We want the band gap of Si4SnC5 (I-4m2) to be 1.021 eV, give or take 0.006 eV. The setting we change is the shear strain between [100] and [001]. Each run is a PBE calculation in the unnamed code. Only a fixed set of settings can be run: 0, +1.8, +3.6 and +5.4 %.

The first try is at 0 %, and it gives 1.141 eV. The first run sat at one end of the settings, and the value was too high. There is nowhere to go but the other way. So the next run uses +1.8 %, which gives 1.129 eV. Right direction, not far enough. We continue to +3.6 % and get 1.087 eV. A straight line through the last two runs reaches the target at about +6.4 %. The nearest available setting is +5.4 %. It gives 1.018 eV. Good, that is within the tolerance. No more runs are needed.